This section finds the pressure at which Sc2AlGaO6 (Cm) has a density of 4.099 g/cm³, within 0.010 g/cm³. The runs use PBE in SIESTA. Runs are available only at 0, 2.5, 5 and 7.5 GPa.

The first run, at 2.5 GPa, gives 4.187 g/cm³. The next run uses 0 GPa and gives 4.101 g/cm³. This choice follows from the last result, which was too high, and from the fact that pressure raises the density. With this, the target is reached. Two runs were needed in total.